The question was at which isotropic strain the energy above the undeformed crystal of TiAl (P4/mmm) would reach 13 meV/atom, within 2 meV/atom, and we answered it with r2SCAN calculations in the unnamed code. Only the settings +0.5, +1, +1.5, +2, +2.5 and +3 % are admissible for the calculations.

Our first try was at +0.5 %, which came out at 1 meV/atom. Since the energy rises as the crystal is deformed further, and our value was too low, we went to +1 % next. It came out at 5 meV/atom. The direction was right but the step was too short. The next run, further on at +1.5 %, gave 12 meV/atom. This result was close enough to the target of 13 meV/atom, and the search ended after three runs.